## The share of Al replaced by Ga at which Al3InO6 (R3) attains a chosen transverse speed of sound

We ask at which share of Al replaced by Ga the transverse speed of sound of Al3InO6 (R3) reaches 3.6 km/s, within 0.1 km/s, and answer this with PBE calculations in the unnamed plane-wave code. Runs are available at 0, 33.3, 66.7 and 100 % and at no other settings.

Our first calculation was done at 33.3 %. It yields 4.3 km/s. Since the result is too high and one run alone does not show the direction, a second run followed at 100 %. It yields 3.4 km/s. The results at 33.3 % and 100 % lie on either side of the target, so 66.7 %, which lies between them, is the next setting to try. It gives 3.7 km/s. The result falls within the tolerance, so this setting is the one we keep.

The following table brings together each of these runs in the order they were made.

| share replaced (%) | transverse speed of sound (km/s) |
|---|---|
| 33.3 | 4.3 |
| 100 | 3.4 |
| 66.7 | 3.7 |